### Target band gap of WSeS (Pm): determination of the required biaxial strain in the (001) plane

At which biaxial strain in the (001) plane does the band gap of WSeS (Pm) come to 1.351 eV, within 0.009 eV? This is answered by HSE06@PBE calculations carried out in GPAW 26.7.0. Relaxation of the crystal structures had been carried out with PBE+D3(BJ) in advance. Runs are restricted to -3.6, -2.4, -1.2 and 0 %, and no other settings can be used.

The first run, at 0 %, gives 1.295 eV. The opening run at the outermost setting gave too low a value. The search was accordingly continued on the only side left, with -1.2 %, for which 1.329 eV was obtained. A linear estimate from the last two runs puts the target near -2.0 %. At -2.4 %, the closest setting available, 1.374 eV is obtained. The search ends without a match. The results for -2.4 % and -1.2 %, which are adjacent settings, bracket 1.351 eV, yet both fall outside the tolerance. -1.2 % comes closest, at 1.329 eV. Linear interpolation places the target at roughly -1.8 %.